# Screening crystals of space group Imm2 for a target formation energy

Out of 11 crystals of space group Imm2, we want the one with a formation energy of -3.2254 eV/atom, within 0.1000 eV/atom. Calculations use SevenNet-0+D3(BJ) in SevenNet and treat one candidate at a time. Before starting, it helps to collect what earlier calculations tell us about the volume per atom of each candidate:

| candidate | volume per atom (Å³) |
|---|---|
| AlInCu2O4 | 11.957 |
| Cs2TiBr2Cl4 | 31.767 |
| CaHf2PbO6 | 13.373 |
| ZnCd2Se3 | 26.574 |
| GaIn6As6P | 27.114 |
| SrHfAl2O6 | 10.295 |
| In5Sb4As | 33.637 |
| Hf2SiGeO8 | 10.637 |
| ZrSiO4 | 24.111 |
| Mg2HgSeS2 | 24.554 |
| SnSiO4 | 21.170 |

Earlier results for crystals of space group Imm2 show that those with a larger volume per atom mostly have a higher formation energy. We use this to decide which candidate to try next. The first candidate is Cs2TiBr2Cl4, and its formation energy comes out as -1.9567 eV/atom. The value exceeds the target. Next is SnSiO4, with a smaller volume per atom, namely 21.170 Å³. The calculation gives -2.0517 eV/atom. The value exceeds the target, so CaHf2PbO6, with a smaller volume per atom of 13.373 Å³, comes next and gives -3.0887 eV/atom. A linear estimate from the last two points suggests a volume per atom near 12.345 Å³. The closest remaining candidate is AlInCu2O4, at 11.957 Å³, which gives -1.5903 eV/atom. The result for AlInCu2O4 moved away from the target, against the rule of thumb. So the volume per atom is not all that counts, and we continue the search. To bring the result down, a candidate with a smaller volume per atom is needed. The next calculation is for SrHfAl2O6, with a volume per atom of 10.295 Å³, and gives -3.2098 eV/atom. This is the crystal that meets the target of -3.2254 eV/atom, so the search is complete.